## Finding the share of In replaced by Al that gives InSb (zinc blende) the wanted density

The target is a density of 4.57 g/cm³ for InSb (zinc blende), within 0.07 g/cm³. I varied the share of In replaced by Al and calculated each setting with MACE-MPA-0 in MACE. The runs are limited to 0, 25, 50, 75 and 100 %.

I started at 50 %. That gives 4.87 g/cm³.

That lies above the target. A second run at 0 % was needed to find the direction. It gives 5.44 g/cm³.

A linear estimate through the last two runs points to about 76 %. 75 % is the nearest setting available, and it gives 4.52 g/cm³.

That result meets the target within the tolerance. No further runs are needed.